The target is a volume per atom of 6.083 Å³ for BN (zinc blende), within 0.020 Å³. The corresponding biaxial strain in the (110) plane is located by a sequence of GFN1-xTB calculations in tblite. Within the present scheme, calculations are possible exclusively at 0, +1, +2 and +3 %.

A first calculation at 0 % gives 5.890 Å³. The current value is too low. It is known that stretching a crystal usually gives it more volume. The search therefore moves to +2 %, which yields 6.096 Å³. Since this is within the tolerance, the search terminates here, having required two runs.